Runs with PET-OMat-S in UPET are used to find the biaxial strain in the (001) plane at which the strain normal to the plane of Pb3SeS2 (I4/mmm) equals 0.26 % within 0.03 %. Calculations are available only at the following settings: -1, -0.5, +0.5 and +1 %.

Starting at +0.5 %, the run gives -0.14 %.

The value so far is too low. Since a crystal that is stretched in a plane usually gets thinner across it, the next run moves to -0.5 %, which gives 0.14 %.

Drawing a straight line through the last two results puts the target near -0.93 %. At the nearest setting, -1 %, the result is 0.27 %.

The search is complete, since the result now meets the target of 0.26 % within the tolerance. It used three runs.